### Finding a crystal with a given longitudinal speed of sound among crystals that contain chromium

We look for a crystal among 10 crystals that contain chromium whose longitudinal speed of sound is 5.2 km/s, to within 0.2 km/s. Candidates are calculated one by one with SevenNet-l3i5 in SevenNet.

The mean nearest-neighbour distance of each candidate is known from earlier calculations and is listed below.

| candidate | structure | mean nearest-neighbour distance (Å) |
|---|---|---|
| CrPd3Rh5 | Imm2 | 2.63 |
| Hf2Cr3CN4 | R-3m | 2.15 |
| CrMoC2 | R-3m | 2.10 |
| HfTiCr2N4 | P2/m | 2.09 |
| Ti7CrN8 | P-3m1 | 2.13 |
| Cr2AlAs | P2_1 | 2.43 |
| VCr2N3 | R32 | 2.03 |
| Cr3InN4 | Pm-3m | 2.17 |
| HfCrN2 | P4/mmm | 2.19 |
| TiCrN2 | P4/mmm | 2.09 |

Among crystals that contain chromium, a larger mean nearest-neighbour distance has mostly gone with a lower longitudinal speed of sound in earlier results. We use this to pick the next candidate.

1. We start with Cr3InN4. Its longitudinal speed of sound is 7.0 km/s.
2. Since the result exceeds the target, the next choice is HfCrN2, whose mean nearest-neighbour distance of 2.19 Å is larger. It yields 5.8 km/s.
3. The result lies above the target, so the search moves to a larger mean nearest-neighbour distance. Cr2AlAs, at 2.43 Å, gives 6.1 km/s.
4. The rule of thumb fails for Cr2AlAs, whose result lies further from the target. So the mean nearest-neighbour distance is not the only thing that counts. We continue the search. Since the result exceeds the target, the next choice is CrPd3Rh5, whose mean nearest-neighbour distance of 2.63 Å is larger. It yields 5.1 km/s.

This crystal is the one the search was for. It took four runs to find it.